For Cs2Na2Sb2O5 (Cm), the volume per atom depends on the biaxial strain in the (010) plane. The search seeks a volume per atom of 26.703 Å³, within 0.070 Å³. The calculations use VASP with PBE. The possible settings are -1, 0, +1 and +2 %. Values between them were not calculated.

The search starts at 0 %. This gives 25.851 Å³.

The last result was too low. In general, stretching a crystal usually gives it more volume. This led to +2 % as the next setting, with a result of 26.744 Å³.

The value is within the tolerance of the target, so the search stopped.